### Which of the crystals of space group P6_3mc has the wanted maximum zone-centre phonon frequency without LO shift

Here's a search through 8 crystals of space group P6_3mc for a maximum zone-centre phonon frequency without LO shift of 650 cm⁻¹ (tolerance 20 cm⁻¹). Each maximum zone-centre phonon frequency without LO shift is an HSE06 calculation in the unnamed code, done one candidate at a time.

Known mean atomic mass for all candidates:

| candidate | mean atomic mass (u) |
|---|---|
| ZnS | 48.72 |
| SiSn | 73.40 |
| YGaCO | 46.66 |
| YInCO | 57.93 |
| YScCO | 40.47 |
| SiC | 20.05 |
| YAlCO | 35.97 |
| SiGe | 50.36 |

What helps here is that, in earlier results for crystals of space group P6_3mc, a higher mean atomic mass has mostly come with a lower maximum zone-centre phonon frequency without LO shift. So the mean atomic mass can guide which one to check.

1. The first candidate is SiSn, and its maximum zone-centre phonon frequency without LO shift comes out at 359 cm⁻¹.
2. Too low means going to a lower mean atomic mass. For SiGe (mean atomic mass 50.36 u) the result is 423 cm⁻¹.
3. That's below the target. Next is YAlCO, whose mean atomic mass is lower at 35.97 u, and it gives 803 cm⁻¹.
4. A straight-line fit to the last two points suggests a mean atomic mass of about 41.76 u. That makes YScCO (40.47 u) the best remaining pick, and it comes out at 657 cm⁻¹.

YScCO comes out at 657 cm⁻¹, which is close enough to 650 cm⁻¹. The search took four runs.